Density of ZrTe (NiAs type) and the share of Te replaced by Se required for a given value

The task is to find the share of Te replaced by Se at which ZrTe (NiAs type) has a density of 7.15 g/cm³, to within 0.02 g/cm³. The answer is sought through PET-OMat-S calculations in UPET 0.3.1. The settings open to calculation are restricted to 0, 33.3, 50, 83.3 and 100 %.

The initial run is made at 50 % and gives 7.30 g/cm³. The value exceeds the target. As one run does not reveal the direction, 83.3 % is tried next, giving 7.16 g/cm³. This falls within the tolerance of the target, so the search ends.